Screening crystals of space group R-3m for a target effective electron mass

The question was which of 9 crystals of space group R-3m had an effective electron mass of 0.403 mₑ, within 0.020 mₑ. The effective electron mass was calculated with WC in FLEUR MaX-R8.1, one candidate at a time. Before these calculations, the structures had been relaxed with a different method, PBEsol. Earlier calculations had already given the band gap for every candidate. These values are collected below.

```
candidate,band gap (eV)
CaPbSe2,1.3
KLaSe2,2.2
Cs2O,1.0
SiGe5N8,2.1
LiYS2,1.7
Li9PN2,1.0
B6Sb,2.0
NaLaSe2,2.1
RbLaSe2,2.2
```

In choosing among the candidates, use was made of earlier results for crystals of space group R-3m: those with a larger band gap had mostly shown a larger effective electron mass.

The first crystal calculated was B6Sb. Its effective electron mass came out at 0.219 mₑ.

Too low a value led to RbLaSe2, whose band gap of 2.2 eV was larger. The calculation gave 0.616 mₑ.

The result exceeded the target, and a candidate with a smaller band gap was chosen, SiGe5N8 at 2.1 eV. This gave 0.396 mₑ.

This crystal was therefore the one sought, and the search ended after three runs.